Using MS2 in GPAW 26.7.0, we calculate the volume per atom of 15 crystals with the half-Heusler structure one after the other until one reaches 22.26 Å³ within 0.40 Å³.

Each candidate comes with a known mean atomic mass, listed here.

| candidate | mean atomic mass (u) |
|---|---|
| LiAlC | 15.3 |
| LiInC | 44.6 |
| LiAlSn | 50.9 |
| HfGaAu | 148.4 |
| TaNiSi | 89.2 |
| MgCuSn | 68.9 |
| ScNiSb | 75.1 |
| TaAlPt | 134.3 |
| LiAlSi | 20.7 |
| ScAuSn | 120.2 |
| HfRhAs | 118.8 |
| MgAuSn | 113.3 |
| ZrGaAu | 119.3 |
| YNiSb | 89.8 |
| VFeSb | 76.2 |

Within crystals with the half-Heusler structure, a crystal with a higher mean atomic mass mostly also has a larger volume per atom, according to earlier results. The choice of the next candidate rests on this.

The first candidate is MgCuSn, and its volume per atom comes out as 19.39 Å³.

Too low a value calls for a higher mean atomic mass. With 113.3 u, MgAuSn fits, and its calculation yields 21.96 Å³.

With this crystal the search reaches its goal. It takes two runs in all.